Using LAK in VASP, I looked for the thickness of a film with (001) faces that brings the minimum direct gap of SnO2 (Fd-3m) to 1.655 eV, to within 0.002 eV. The relaxation of the structures was done separately, with r2SCAN, before these calculations. Keep in mind that we can run it at 4.5, 6.7, 9 and 11.2 Å, and at no other setting.

Starting at 9 Å, the result was 1.658 eV. This is above the target, but a single run doesn't show which way to move. A second run at 6.7 Å gave 1.676 eV. Since the last step took the result further from the target, the next run was at 11.2 Å, in the opposite direction. It gave 1.654 eV. That meets the target within the tolerance, so there was no need to go further. In all, the search used three runs.